Minimum direct gap of Mo2SeS3 (P3m1) as a function of strain along [1-100] under uniaxial stress

Using HSE06@PBE in GPAW, runs at several settings of the strain along [1-100] under uniaxial stress are made until the minimum direct gap of Mo2SeS3 (P3m1) lies within 0.01 eV of 1.95 eV. Before these calculations, all structures had been relaxed with PBE+D3(BJ). Calculations are available only at 0, +1.2, +2.4 and +3.6 %.

The first run, at +3.6 %, gives 1.76 eV. The first run sat at the limit of the available settings and fell short of the target. The next run, with +2.4 %, gives 1.83 eV. Drawing a straight line through the last two results gives about +0.3 % for the target. We use 0 %, the nearest available setting, and obtain 1.95 eV. The target value 1.95 eV is reached within the tolerance, which ends the search.

The complete sequence of runs described above is given in the following table.

| strain (%) | minimum direct gap (eV) |
|---|---|
| 3.6 | 1.76 |
| 2.4 | 1.83 |
| 0 | 1.95 |